The biaxial strain in the (100) plane at which TiSiO4 (P2) reaches a target band gap

The aim of this experiment is to find the biaxial strain in the (100) plane at which TiSiO4 (P2) has a band gap of 4.00 eV, with a tolerance of 0.01 eV. The runs use PBEsol in VASP 6.6.1. Calculations are available only at the following settings: -3, -1.5, 0, +1.5 and +3 %.

A first calculation at +3 % returns 3.86 eV. At the outer end of the range, the first run fell short of the target. This leaves one direction open, and the protocol continues with 0 %. The value obtained there is 4.00 eV. The deviation from the target is now within the tolerance. The search therefore ends after two runs.